The share of Ta replaced by Pt that gives TaS2 (single layer) a chosen work function

The question here is at which share of Ta replaced by Pt the work function of TaS2 (single layer) reaches 5.164 eV, within 0.005 eV. It is answered with WC calculations in GPAW. All structures were first relaxed with PBE, and the properties were then calculated on those geometries. Calculations for this entry are available only at 0, 25, 50 and 75 %.

The search begins at 75 %, where the result is 5.209 eV. Too high at the extreme setting, so the next run moves inward. At 25 % the result is 5.161 eV. The result lies within the allowed deviation from the target, so the search ends after two runs.